Reaching a target maximum zone-centre phonon frequency without LO shift for SnSe (Cmcm) by varying the biaxial strain in the (010) plane

The aim here is to find the biaxial strain in the (010) plane at which SnSe (Cmcm) has a maximum zone-centre phonon frequency without LO shift of 161.4 cm⁻¹, to within 0.8 cm⁻¹, using rev-vdW-DF2 in VASP. We can run calculations at -2, -1, 0, +1 and +2 %, and at no other settings.

The first run, at −1 %, gives 156.2 cm⁻¹. This is too low, and a single run does not show which way to go, so a second run follows at 0 %. It gives 159.2 cm⁻¹. A linear estimate from the last two results puts the target near +0.7 %. We therefore run at +1 %, the closest available setting, and obtain 162.0 cm⁻¹. With the result inside the tolerance around the target of 161.4 cm⁻¹, the search is complete.